To find the strain along [001] under uniaxial stress that brings the volume per atom of TiMo2SnSe8 (C2/m) to 22.024 Å³ (within 0.020 Å³), I ran a series of PBEsol calculations with the unnamed code. The settings available are -3, -2, -1 and 0 %. No other values can be run.

The first run, at 0 %, gives 22.271 Å³. The value so far is too high. Since stretching a crystal usually gives it more volume, the next setting to try is -1 %, and that gives 22.143 Å³. From the last two results, a straight line hits the target at roughly -1.9 %. The nearest setting, -2 %, gives 22.022 Å³. The result is within the tolerance around the target, which ends the search after three runs.